At what strain along [001] under uniaxial stress does HfO2 (P4_2/nmc) have a transverse strain of 0.09 %, to within 0.02 %? I find out with calculations in UPET 0.3.1, using PET-OMat-S. Calculations can be done at -2, -1, +1 and +2 % and at no other settings.

I start at +2 % and obtain −0.18 %.

So far the result is too low. It is known that a crystal that is stretched in one direction usually shrinks across it. This points me to +1 %, and that run gives −0.09 %.

From the last two runs, a straight line points to about −1.0 %. At −1 %, the nearest available setting, the result is 0.09 %.

With this value inside the tolerance, the search is complete after three runs.